### Finding the biaxial strain in the (001) plane at which Ba2TiPbO6 (Fm-3m) reaches a target static permittivity

We look for the biaxial strain in the (001) plane that brings the static permittivity of Ba2TiPbO6 (Fm-3m) to 317 (tolerance 10), using PBEsol in VASP. Runs are possible only at 0, +1, +2 and +3 %.

At 0 %, the first result is 48. The first run uses the setting at one end of the range and gives a value that is too low. Only settings on one side remain, so +2 % comes next. It gives 84. The direction is right, but the step is too short. At +3 %, the value becomes 314. This lies within the tolerance, so the search ends after three runs.